Candidates among crystals of space group C2/m that contain oxygen with a prescribed mean nearest-neighbour distance

To find a crystal with a mean nearest-neighbour distance of 1.659 Å (tolerance 0.020 Å) among 15 crystals of space group C2/m that contain oxygen, we calculated candidates individually with PET-OMat-S+D3(BJ) in UPET. Known values of the mean atomic mass for all candidates are given in the following table.

| candidate | mean atomic mass (u) |
|---|---|
| Na2CO3 | 17.66 |
| Ca2Ti2MnO8 | 27.60 |
| Li3Al2GaO6 | 20.04 |
| Ca2TiMn2O8 | 28.15 |
| VPO5 | 23.13 |
| GaInO3 | 46.51 |
| Ga2O3 | 37.49 |
| MnH4Cl2O2 | 17.99 |
| Al2O3 | 20.39 |
| HfTi3O8 | 37.51 |
| Zr2Al2O7 | 31.67 |
| Mg2As2O7 | 28.22 |
| In2O3 | 55.53 |
| LiVPO5 | 21.11 |
| Ge3SnO8 | 38.72 |

For crystals of space group C2/m that contain oxygen, earlier results indicate that the mean nearest-neighbour distance is mostly larger where the mean atomic mass is higher. This served as a guide in the search. The first candidate, Ca2Ti2MnO8, gives a mean nearest-neighbour distance of 1.974 Å. Next, Na2CO3 was chosen for its lower mean atomic mass of 17.66 u, since the previous value was too high. It yields 1.671 Å. This crystal is therefore the one sought, and the search ended after two runs.